Here the question is which of 10 crystals of space group P3m1 that contain sulfur reaches a band gap of 0.94 eV within 0.05 eV, answered by calculating one candidate at a time with PBE+D4 in VASP 6.6.1.

For reference, the table below lists the formation energy of all candidates, taken from earlier calculations.

```
candidate   formation energy (eV/atom)
Ga3InSe2S2                      -0.583
CdHgS2                          -0.440
CdHgTeS                         -0.261
AlBiS3                          -0.733
Ga3InS4                         -0.667
MgHgS2                          -0.863
ZnHgTeS                         -0.339
CuHgTeS                         -0.084
ZnHgS2                          -0.507
Al2SeS                          -0.781
```

In earlier results for crystals of space group P3m1 that contain sulfur, a higher formation energy usually came with a smaller band gap. Candidates were selected with this in mind. Calculation starts with AlBiS3, which gives 1.53 eV. As the value is above the target, ZnHgS2 is chosen next for its higher formation energy of -0.507 eV/atom, and it gives 0.45 eV. Next, Ga3InSe2S2 is chosen, since its formation energy of -0.583 eV/atom lies nearest to -0.610 eV/atom, where a straight line through the last two results meets the target. It gives 0.94 eV. Hence this crystal is the one being looked for, and no further candidates need to be examined.